Among 12 crystals of two elements, a crystal is sought whose density is 8.76 g/cm³, within 0.20 g/cm³. Each candidate is calculated in turn with PBE, using GPAW.

The following table lists the mean atomic mass of each candidate, which is already known.

| candidate | structure | mean atomic mass (u) |
|---|---|---|
| YN | rock salt | 51.46 |
| MgSe | rock salt | 51.64 |
| AlTl2 | I4/mmm | 145.25 |
| AlCu3 | Pmmn | 54.41 |
| NaPb | CsCl type | 115.09 |
| VSn2 | P6_422 | 96.12 |
| TlPd3 | I4/mmm | 130.91 |
| ZnTe | zinc blende | 96.49 |
| RbF | rock salt | 52.23 |
| TiSi2 | Fddd | 34.68 |
| Ga4W | Immm | 92.55 |
| FeSi | CsCl type | 41.97 |

Previous calculations on crystals of two elements show a tendency for the density to be higher when the mean atomic mass is higher, and this informs the selection.

The search begins with TlPd3. Its density is calculated as 12.81 g/cm³.

Since the result is too high, AlCu3 is chosen next for its lower mean atomic mass of 54.41 u. The result is 7.16 g/cm³.

The result falls short of the target, so the search turns to a higher mean atomic mass. With Ga4W, whose mean atomic mass is 92.55 u, the value is 8.67 g/cm³.

This matches the target of 8.76 g/cm³ within the tolerance, so the search is complete.